Which strain along [11-20] under uniaxial stress brings the mean nearest-neighbour distance of AlInO3 (R3c) to its target value

Our aim was to locate the strain along [11-20] under uniaxial stress at which AlInO3 (R3c) has a mean nearest-neighbour distance of 1.9198 Å, allowing a deviation of 0.0010 Å, and we did this through a series of LDA calculations in GPAW. The set of settings we were able to run comprises -4.5, -3, -1.5 and 0 % and nothing else.

The first run, at −4.5 %, gave 1.8976 Å. The value obtained so far was too low, and since stretching a crystal usually moves its atoms apart, the search moved to −1.5 %, which gave 1.9111 Å. A straight line through the last two runs reaches the target at about +0.4 %. The nearest available setting is 0 %, and the run there gave 1.9192 Å. This brought the search to an end after three runs: the setting 0 % gives 1.9192 Å, as close to 1.9198 Å as required.